The aim is to find the biaxial strain in the (010) plane at which the density of GeSnO4 (Pmn2_1) reaches 6.495 g/cm³, within 0.008 g/cm³. Calculations with PBE in VASP are used to answer this. Calculations are available only at the settings -3, -2, -1 and 0 %.

The first run, at 0 %, gives 6.335 g/cm³. The value so far is too low. Since stretching a crystal usually lowers its density, the next run used -2 %, which gave 6.440 g/cm³. The last two results, joined by a straight line, point to about -3.0 %. Since the nearest available setting is -3 %, the next run is made there. It gives 6.499 g/cm³. This is close enough to the target of 6.495 g/cm³, and the search stops.